We sought the pressure at which the maximum zone-centre phonon frequency without LO shift of Ba2ZnMoO6 (Fm-3m) reaches 794.6 cm⁻¹, within 4.0 cm⁻¹, using PBE calculations in the unnamed plane-wave code. Runs are available at 0, 4, 8, 12 and 16 GPa and at no other settings.

We began at 0 GPa, which yields 746.2 cm⁻¹. Since the first run was made at an extreme setting and the value obtained was too low, the remaining settings all lie on one side. Of these, 4 GPa is the next, and it gives 771.0 cm⁻¹. A linear estimate based on the last two points places the target near 7.8 GPa. We therefore ran at 8 GPa, the closest setting available, and obtained 793.9 cm⁻¹. This lies within the tolerance, and the search ends here.